Which of 9 films that contain lead has an electron affinity of 3.81 eV, within 0.04 eV? We compute the electron affinity one candidate at a time with SCAN in VASP. These calculations use structures relaxed with PBE. Earlier calculations give the band gap of each candidate:

| candidate | crystal structure | film | band gap (eV) |
|---|---|---|---|
| Pb4SeS3(10-10) | R-3m | 6.2 Å | 0.50 |
| PbSe(001) | rock salt | 15.5 Å | 0.96 |
| Ge2PbTe3(11-20) | – | 13 Å, Pb at the surface | 0.50 |
| Sn4PbTe5(110) | I4/mmm | 6.4 Å | 0.64 |
| Pb2SeS(11-20) | R-3m | 10.8 Å | 0.26 |
| PbSnS2(11-20) | R-3m | 8.4 Å | 1.31 |
| PbS(110) | rock salt | 8.5 Å | 1.61 |
| PbCO3(010) | Pnma | 7.9 Å | 3.91 |
| SnPbSe2(100) | P4/nmm | 4.3 Å | 1.51 |

The choice is guided by earlier results for films that contain lead: where the band gap is larger, the electron affinity is mostly smaller.

1. The search begins with PbSnS2(11-20), at 3.41 eV.
2. Since the value is too low, we pick Pb2SeS(11-20) with its smaller band gap (0.26 eV) and obtain 4.38 eV.
3. The last two results, joined by a straight line, suggest a band gap of roughly 0.88 eV. The remaining candidate nearest to it, PbSe(001) at 0.96 eV, yields 3.79 eV.

This lies close enough to the target of 3.81 eV, which makes this crystal the answer.